## Search among crystals that contain tin for a wanted density of states near the Fermi level

The task was to find which of 11 crystals that contain tin had a density of states near the Fermi level of 0.373 states/eV per atom, within 0.010 states/eV per atom. The density of states near the Fermi level was calculated with r2SCAN+D3(BJ) in VASP for one candidate at a time. Before these calculations, the structures were relaxed with PBE.

For all candidates, the mean atomic mass was available in advance, as listed in the following table.

```
candidate   structure  mean atomic mass (u)
CdAuSn2         P-6m2                 136.7
In2CdSnO6       P-6m2                  55.7
ZnSnSbP          Pmm2                  84.2
CeSn3      Cu3Au type                 124.1
LaSn2PbO6         R32                  68.0
Cu3Sn        P6_3/mmc                  77.3
CaLaSn2O6         R32                  51.2
InAg6Sn        P4/mmm                 110.1
Zn2AuSn2         Ccc2                 113.0
Ge3SnPb2        I-4m2                 125.2
Si2Ge2SnC          Cm                  55.4
```

We used a trend seen in earlier results for crystals that contain tin: a higher mean atomic mass mostly went with a higher density of states near the Fermi level.

The first candidate was In2CdSnO6, whose density of states near the Fermi level came out at 0.097 states/eV per atom. That was too low, so a crystal with a higher mean atomic mass came next: ZnSnSbP, whose mean atomic mass was 84.2 u. It gave 0.054 states/eV per atom. With ZnSnSbP, the result moved away from the target although the rule of thumb suggested otherwise, so the mean atomic mass was not the only factor at work. The search continued. With the result too low, we chose Zn2AuSn2, whose mean atomic mass of 113.0 u was higher. Its calculation gave 0.375 states/eV per atom. This was the crystal in question, found after three runs.